Strain along [001] under uniaxial stress required for a target uniaxial stress of Ta2As3P (Cm)

At which strain along [001] under uniaxial stress does the uniaxial stress of Ta2As3P (Cm) reach -3.535 GPa, within 0.400 GPa? Calculations with PET-OMat-S in UPET 0.3.1 answer this. Runs can be performed at -2, -1, +1 and +2 % and at no other setting.

At +1 %, the first result is 2.144 GPa. So far the value is too high, and more stretching needs more tensile stress. This points to -1 %, which gives -1.749 GPa. By a straight line through the last two results, the target lies at about -1.9 %. Run at the nearest setting, -2 %: -3.551 GPa. This meets the target within the tolerance, and no further runs are needed.

The table lists every run above in the order in which it was made.

```
strain (%)  uniaxial stress (GPa)
1                           2.144
-1                         -1.749
-2                         -3.551
```